Using PBE in VASP, the maximum zone-centre phonon frequency without LO shift is calculated for candidates from a set of 10 crystals that contain tantalum, one after another, until one reaches 174 cm⁻¹ within 20 cm⁻¹. The table lists each candidate together with its mean atomic mass, which is already known.

```
candidate   structure  mean atomic mass (u)
TaIrO4           Cmmm                    73
NaLiTa2O6      P4/mmm                    49
TaAs          WC type                   128
TaW2CN2          Amm2                    98
KNaTaNbO6        Pmmm                    43
TaNbC            P3m1                    95
Ta3Ag      Cu3Au type                   163
TaAlPb2O6        Pmm2                    72
LiTaO3           Amm2                    47
TaWN2            Pmm2                    98
```

Among crystals that contain tantalum, a higher mean atomic mass has mostly gone with a lower maximum zone-centre phonon frequency without LO shift in earlier results, and the search makes use of this. For the first candidate, TaAlPb2O6, the calculated maximum zone-centre phonon frequency without LO shift is 702 cm⁻¹. Because the last result is too high, the search moves to a crystal with a higher mean atomic mass, namely Ta3Ag (163 u). The result is 186 cm⁻¹. Since this result is within the tolerance of the target value, the search among the candidates is complete.